This search looks for a crystal among 17 films that contain sulfur whose electron affinity comes to 4.904 eV, to within 0.100 eV. Each is calculated in turn with r2SCAN in GPAW 26.7.0. Earlier calculations supply band gap for all candidates, listed below.

```
candidate         crystal structure    film  band gap (eV)
AlGaS3(010)                      Cc   6.4 Å           2.57
BiS2(001)                      C2/m  13.2 Å           1.49
CuAgS(010)                     Pnma   5.9 Å           1.74
BaSnS2(010)                  P2_1/c  18.1 Å           2.17
CdHgSeS(11-20)                  R3m   4.3 Å           1.89
TaTlS3(010)                    Pnma   5.2 Å           1.54
Zn2BeSe2S(11-20)               P3m1   5.7 Å           2.56
MgCdS2(11-20)                  P3m1   8.2 Å           2.97
CdHgS2(100)                  Pca2_1   3.6 Å           1.73
NaYS2(11-20)                   R-3m   7.9 Å           2.84
MgCd2S3(100)                 Pmn2_1   4.1 Å           2.94
Mg2SeS(100)                    Pmmn   5.6 Å           1.01
HfSnS4(110)                    Imma   5.2 Å           1.56
Zn2CdS3(110)                 Cmc2_1  11.7 Å           2.59
KSbS2(001)                     C2/c  11.7 Å           1.65
TlS(100)                     I4/mcm  11.5 Å           1.32
CrCuS2(11-20)                   R3m   6.9 Å           0.21
```

Earlier results for films that contain sulfur show that a larger band gap mostly comes with a smaller electron affinity. This guides the choice of candidate.

BaSnS2(010) is run first and gives 1.846 eV. This lies below the target. A crystal with a smaller band gap is tried next: CrCuS2(11-20), at 0.21 eV. The result is 4.958 eV. Target met. This crystal ends the search after two runs.